I wanted to find the pressure at which ScN (rock salt) has a density of 4.307 g/cm³ (tolerance 0.008 g/cm³), so I ran UPET 0.3.1 with PET-OMat-S at several settings. Of all the settings, only 0, 2, 4 and 6 GPa are open to me for runs.

Starting at 0 GPa, I got a value of 4.246 g/cm³. The value so far was too low. Since pressure raises the density, I knew which side to go to, and the next run at 4 GPa gave 4.331 g/cm³. From a linear estimate based on the last two results, the target should lie near 2.9 GPa. I ran the closest available setting, 2 GPa, and got 4.289 g/cm³. I ended without a setting that works. 2 GPa and 4 GPa are adjacent settings whose results bracket 4.307 g/cm³, yet both miss the tolerance. 2 GPa comes closest at 4.289 g/cm³, and interpolating linearly puts the target near 2.9 GPa.